**Looking through crystals that contain aluminium for a given mean nearest-neighbour distance**

The task is to find, among 13 crystals that contain aluminium, one with a mean nearest-neighbour distance of 2.0256 Å (within 0.0200 Å). Candidates are calculated one by one using SevenNet-0 in SevenNet.

The candidates and their known mean atomic mass are as follows.

| candidate | structure | mean atomic mass (u) |
|---|---|---|
| CeAl2PbO6 | R32 | 49.7 |
| Zr2AlN | R-3m | 55.9 |
| Al3GaSbAs2P | Pm | 56.7 |
| AlGa2Co3 | I4/mmm | 57.2 |
| Al2WMo5 | P-4m2 | 89.7 |
| YAl2GaO6 | R3 | 30.9 |
| AlGaIn2As4 | Pmm2 | 78.3 |
| Al2InBAs4 | Pm | 59.9 |
| ErAl2 | cubic Laves | 73.7 |
| Ba3HfAl2O8 | Cm | 55.2 |
| NbAlPb2O6 | P4/mmm | 63.0 |
| AlCu3 | P-3m1 | 54.4 |
| SmTi2AlN | P4/mmm | 57.4 |

We can use a trend seen before in crystals that contain aluminium: a higher mean atomic mass mostly comes with a larger mean nearest-neighbour distance. It points to the next candidate.

The search opens with NbAlPb2O6, whose mean nearest-neighbour distance is 2.1081 Å. Since the result is too high, we turn to Al2InBAs4, which has a lower mean atomic mass (59.9 u). It gives 2.3133 Å. The rule of thumb fails for Al2InBAs4, whose result moved away from the target. The mean atomic mass is clearly not the whole story. Since the result is too high, we turn to CeAl2PbO6, which has a lower mean atomic mass (49.7 u). It gives 2.0167 Å. That fits the target of 2.0256 Å. The crystal is found after three runs.